Minimum direct gap of Sc4AlN5 (R-3m) as a function of shear strain between [11-20] and [1-100]

We want the shear strain between [11-20] and [1-100] at which Sc4AlN5 (R-3m) has a minimum direct gap of 1.180 eV, give or take 0.008 eV. I used PBE in Quantum ESPRESSO 7.5 to find it. The runs are limited to 0, +1.2, +2.4 and +3.6 %.

I started at 0 %. That gives 1.339 eV. My first run sat at the very end of the available settings. Its value came out too high. So the search can only move in one direction. I ran +1.2 % next. The result is 1.289 eV. Drawing a straight line through the last two points puts the target near +3.8 %. The nearest setting I can use is +3.6 %. It gives 1.184 eV. This one is within the tolerance. The search is finished.